# Finding the pressure that gives AgAuPd6Sn4 (P-3m1) a chosen volume per atom

This search looks for the pressure that gives AgAuPd6Sn4 (P-3m1) a volume per atom of 16.791 Å³ ± 0.080 Å³. The runs are made with PET-MAD-S 1.6 in UPET. The available settings are limited to 0, 1.5, 3 and 6 GPa.

The first run, at 1.5 GPa, gives 17.192 Å³.

So far the value is too high. It is known that pressure lowers the volume per atom. This points to 3 GPa as the next setting. The result is 16.983 Å³.

That moved toward the target but stopped short. A run further on, at 6 GPa, gives 16.608 Å³.

The search ends without a match. Between the neighbouring settings 3 GPa and 6 GPa, the results bracket 16.791 Å³. Neither is close enough. The best is 6 GPa, with 16.608 Å³. A straight line puts the target at about 4.5 GPa.